We want the strain along [001] under uniaxial stress that brings the transverse strain of ZrTiPb2O6 (Pmm2) to 0.406 %, to within 0.050 %. Calculations with PBE in VASP are used to find it. The workflow can run calculations only at -2, -1, +1 and +2 %.

Our first setting is -1 %. The result is 0.254 %. The next run uses -2 %. It was chosen because the value so far is too low and because a crystal that is stretched in one direction usually shrinks across it. The result is 0.511 %. The workflow stops here and reports that no setting reaches the target. The target of 0.406 % lies between the results of the adjacent settings -2 % and -1 %, and neither is within the tolerance. Of the two, -2 % is closer, giving 0.511 %. A linear estimate between them suggests about -1.6 %.